## Tuning the volume per atom of HfTiW2O8 (Pmmm) by biaxial strain in the (010) plane

We want the biaxial strain in the (010) plane at which HfTiW2O8 (Pmmm) has a volume per atom of 11.015 Å³, with a tolerance of 0.020 Å³. Each run is an r2SCAN calculation in VASP. For this question, the set of allowed settings is fixed: -2.4, -1.6, -0.8 and 0 %.

Run 1 is at 0 % and gives 11.433 Å³. At this point the result is too high. It is known that stretching a crystal usually gives it more volume. Applying this, the next setting is -0.8 %, and the run gives 11.288 Å³. A linear estimate from the last two runs puts the target near -2.31 %. We use the closest available setting, -2.4 %. It gives 11.001 Å³. The result meets the target of 11.015 Å³ within the tolerance. The search stops here.

The runs described in this section appear in the table below, in the order in which they were carried out.

```
strain (%),volume per atom (Å³)
0,11.433
-0.8,11.288
-2.4,11.001
```